**Selecting from crystals that contain silicon by minimum direct gap**

This entry records a search among 17 crystals that contain silicon for one with a minimum direct gap of 6.223 eV, within 0.200 eV. Candidates are calculated one after another with r2SCAN, using VASP 6.6.1. Previously calculated values of the mean nearest-neighbour distance are as follows for each candidate.

\begin{tabular}{lrr}
\hline
candidate & structure & mean nearest-neighbour distance (Å) \\
\hline
Zn4Si3GeN8 & P1 & 1.821 \\
Zr2SiSnO8 & Imm2 & 1.913 \\
Si2GeSnO8 & Immm & 1.821 \\
Zr3SiO8 & P4/mmm & 2.142 \\
CsRbSiI5Br & Imm2 & 2.922 \\
BaSiO3 & cubic perovskite & 2.053 \\
SiCO4 & Imm2 & 1.428 \\
SiGe2Sn & I-42d & 2.468 \\
SiGeSnS6 & Cc & 2.195 \\
Si4SnC5 & Imm2 & 1.904 \\
Si2SnCO8 & C2 & 1.553 \\
Cd2SiGeAs4 & I-4 & 2.447 \\
SiGeO4 & C222\_1 & 1.641 \\
Si3GeO8 & Fmm2 & 1.613 \\
SiGeAs2O & P2\_1 & 1.971 \\
MgCu2SiSe4 & Pmn2\_1 & 2.356 \\
Mg3CdSi2Ge2N8 & P1 & 1.861 \\
\hline
\end{tabular}

Candidates are picked using a trend seen in earlier results for crystals that contain silicon, where a larger mean nearest-neighbour distance mostly goes with a smaller minimum direct gap. The first candidate is CsRbSiI5Br, with a minimum direct gap of 0.573 eV. Since this lies below the target, the next candidate is SiGeO4, with a smaller mean nearest-neighbour distance of 1.641 Å. It gives 5.115 eV. Too low, so SiCO4 is chosen next for its smaller mean nearest-neighbour distance of 1.428 Å. Its result is 6.092 eV. This crystal is therefore the one that was looked for, and no further candidates need checking.